## The biaxial strain in the (0001) plane required for a prescribed maximum atomic spin moment in MnTe (NiAs type)

The aim is to find the biaxial strain in the (0001) plane at which the maximum atomic spin moment of MnTe (NiAs type) equals 4.211 μB to within 0.005 μB. I use LDA calculations carried out with CP2K 2026.2. I could only run calculations at -2, -1, 0, +1 and +2 %, so the answer is restricted to these settings.

The initial run at 0 % gives a value of 4.186 μB. The value so far falls short of the target. To find the right direction, I make a second run at -2 % and find 4.125 μB. A linear estimate from the last two points gives about +0.8 %. I therefore run at +1 %, the nearest available setting, and get 4.210 μB. The result agrees with 4.211 μB within the tolerance, which concluded the search. In total I made three runs.